Runs with PBE0@PBE in GPAW determine at which strain along [1-100] under uniaxial stress the minimum direct gap of WMo2Se2S4 (P3m1) equals 2.270 eV, within 0.006 eV. The crystal structures come from a prior relaxation with rev-vdW-DF2. Only the settings 0, +0.75, +1.5 and +2.25 % are available for runs.

A first run at 0 % returns 2.308 eV. The first run uses a setting at the end of the available range and gives a value that is too high. Only settings on one side remain, so the next run uses +0.75 %, which gives 2.267 eV.

This value falls within the tolerance, and the search concludes. To reach exactly 2.270 eV, interpolation between the runs suggests a setting of about +0.695 %.